For MgSiN2 (I-42d) I looked for the thickness of a film with (110) faces that gives an electron affinity of 2.946 eV, accepting a deviation of up to 0.020 eV. The calculations were done with LDA in SIESTA. Structural relaxation was done separately, with PBE, before the calculations reported here. I can run the calculation at 4.9, 6.5, 8.2 and 9.8 Å and at no other setting.

Starting point: 9.8 Å, with a result of 2.848 eV. I began at one end of the available settings. The value was too low, so the only settings left to try were on one side, and I continued with 6.5 Å. It gave 3.039 eV. Somewhere between 6.5 Å and 9.8 Å the result should pass the target. At 8.2 Å, inside that range, I get 2.952 eV. That meets the target within tolerance. I ended the search after three runs.